Which biaxial strain in the (0001) plane gives La2SO2 (P-3m1) a minimum direct gap of 4.998 eV, within 0.010 eV, is the question here, and calculations with B3PW91 in PySCF settle it. We take the geometries from an earlier relaxation with r2SCAN. Runs are available at 0, +1.5, +3 and +4.5 % and at no other settings.

The first run, at +4.5 %, gives 5.151 eV. With the first run at the edge of the range and its value too high, every remaining candidate lies on one side. The search turns to +1.5 % and obtains 5.003 eV. This meets the target of 4.998 eV within the tolerance, so no further runs are needed.